## Finding the pressure for a set density in Nb6PbS16 (Amm2)

Runs with PBEsol in the unnamed code determine the pressure at which Nb6PbS16 (Amm2) has a density of 4.26 g/cm³, within 0.01 g/cm³. Only the settings 0, 1, 2 and 4 GPa are available for this search.

At 0 GPa, the first calculation gives 4.19 g/cm³. The current value is too low. It is known that pressure raises the density. This points the search to 1 GPa, and the run there gives 4.26 g/cm³. This lies within the tolerance, so the search stops here.